# Identification of a crystal with a target Young's modulus among crystals that contain copper

Calculations with SevenNet-l3i5+D3(BJ) in SevenNet are used to search 13 crystals that contain copper for one with a Young's modulus of 124.8 GPa, within 4.0 GPa. Only one candidate is calculated at a time. Earlier calculations provide the formation energy for every candidate, as given in the following table.

| candidate | formation energy (eV/atom) |
|---|---|
| AlInCu2Te4 (I-4) | -0.23 |
| CeCuGeH (P-3m1) | -0.59 |
| ScGaCu2O4 (C2/m) | -1.85 |
| In2Cu2Se3S (C2) | -0.42 |
| ScAlCu2O4 (C2/m) | -2.19 |
| AlInCu2O4 (P-3m1) | -1.53 |
| ScAlCu2O4 (P2/m) | -2.19 |
| ScGaCu2O4 (P-3m1) | -1.84 |
| CeCuSnH (P-3m1) | -0.48 |
| ScAlCu2O4 (P-3m1) | -2.18 |
| GaInCu2O4 (P-6m2) | -1.20 |
| AlCu2BSe4 (I-4) | -0.34 |
| AlGaCu2O4 (P2/m) | -1.72 |

The selection is guided by earlier results for crystals that contain copper, in which a higher formation energy mostly accompanies a lower Young's modulus. The first candidate chosen is In2Cu2Se3S. Its Young's modulus is calculated as 48.6 GPa. The value lies below the target. A candidate with a lower formation energy is therefore needed, and ScGaCu2O4 (P-3m1), with -1.84 eV/atom, is calculated, giving 127.1 GPa. This result is within the tolerance of the target, so the search among the crystals is complete.